## Which of the crystals of space group R3 that contain oxygen has the wanted minimum optical phonon frequency

Calculations in the unnamed plane-wave code with PBEsol give the minimum optical phonon frequency of one candidate at a time. The search covers 12 crystals of space group R3 that contain oxygen. The target is 95 cm⁻¹, within 2 cm⁻¹. We start from earlier calculations. They give the following mean nearest-neighbour distance for the candidates.

| candidate | mean nearest-neighbour distance (Å) |
|---|---|
| AlGaIn2O6 | 1.9760 |
| Pd3TeO6 | 2.0434 |
| Zn2GeSnO6 | 1.9419 |
| Cu2GeSnO6 | 1.9541 |
| ScAlBi2O6 | 2.0322 |
| LaAl2GaO6 | 1.9578 |
| Ni3SO6 | 1.7867 |
| MgZnSi2O6 | 1.8169 |
| YAlIn2O6 | 2.0039 |
| InNi2BiO6 | 1.9937 |
| PbSb2O6 | 2.0558 |
| ScAl2InO6 | 1.9235 |

Among crystals of space group R3 that contain oxygen, a larger mean nearest-neighbour distance mostly goes with a lower minimum optical phonon frequency. Earlier results show this. We use it to pick the next candidate.

First up: Zn2GeSnO6, with a minimum optical phonon frequency of 114 cm⁻¹.

The value is above the target. Next is YAlIn2O6, with a larger mean nearest-neighbour distance of 2.0039 Å. It gives 137 cm⁻¹.

This goes against the rule of thumb. YAlIn2O6 moved the result away from the target. Other factors matter besides mean nearest-neighbour distance. The search continues. We need a lower value and turn to Pd3TeO6, with a larger mean nearest-neighbour distance of 2.0434 Å. It returns 94 cm⁻¹.

It meets the tolerance. This crystal is the answer, found after three runs.